To find which of 8 crystals that contain magnesium reaches an effective electron mass of 0.303 mₑ within 0.008 mₑ, the candidates are calculated in turn with PW91 in SIESTA.

The table below lists the minimum direct gap of each candidate, taken from earlier calculations.

```
candidate,structure,minimum direct gap (eV)
Mg2Zn2GeO5,R3m,1.18
Mg4CdS5,R3m,2.35
MgCd4Te2Se3,R3m,0.36
Mg3P2,P-3m1,1.69
MgZnIn4O8,F-43m,1.41
MgCd4SeS4,R3m,0.95
Mg3Hg2SeS4,R3m,0.52
MgCd3Se2S2,Cm,1.06
```

Earlier results for crystals that contain magnesium show that those with a larger minimum direct gap mostly have a larger effective electron mass. The next candidate is chosen with this in mind.

The first candidate is Mg3Hg2SeS4, with a calculated effective electron mass of 0.109 mₑ.

The last result falls short of the target, so Mg3P2 is calculated next, with a larger minimum direct gap of 1.69 eV. It gives 0.340 mₑ.

From the last two points, a straight line predicts a minimum direct gap of roughly 1.50 eV. The nearest remaining crystal is MgZnIn4O8, with 1.41 eV. It yields 0.192 mₑ.

The search ends here without a match. Judging by the results so far and the rule that guided the search, the wanted crystal should have a minimum direct gap between 1.41 eV and 1.69 eV, yet none of the untried candidates falls in that range. The closest result came from Mg3P2, at 0.340 mₑ.